## Locating a crystal of specified volume per atom among crystals that contain carbon

This entry seeks a crystal with a volume per atom of 16.4 Å³, within 0.4 Å³, among 11 crystals that contain carbon. Each candidate is calculated in turn with PET-OMat-S, using UPET 0.3.1. The mean atomic mass of each candidate is already known and is listed below.

```
candidate          mean atomic mass (u)
Zr2VC3 (Immm)                      44.9
TiCrC2 (R-3m)                      31.0
GeSnC2 (P6_3mc)                    53.8
Ti4ZnSiC2 (P-6m2)                  38.6
Si8Ge5C3 (Pm)                      39.0
TiRu2CN2 (I4/mmm)                  48.3
HfTi3Al2C2 (P3m1)                  50.0
SnC (Cm)                           65.4
Ti4VC5 (R-3m)                      30.2
Ge3Pb3C2 (R3m)                    107.9
Si7Ge3SnC5 (Pm)                    37.1
```

Among crystals that contain carbon, a higher mean atomic mass has mostly gone with a larger volume per atom in earlier results, and the choice is guided by this.

The search begins with TiCrC2, which gives 9.3 Å³. The result falls short of the target. The next candidate is therefore SnC, whose mean atomic mass is higher at 65.4 u, and it yields 19.0 Å³. From the last two results, a linear estimate suggests a mean atomic mass of about 56.2 u. The remaining candidate nearest to this is GeSnC2 (53.8 u), giving 14.3 Å³. The mean atomic mass of the wanted crystal should lie between 53.8 u and 65.4 u, on the evidence of the results so far and the rule behind the search. No untried candidate is to be found there, so the search stopped after three runs. The nearest result was 14.3 Å³, for GeSnC2.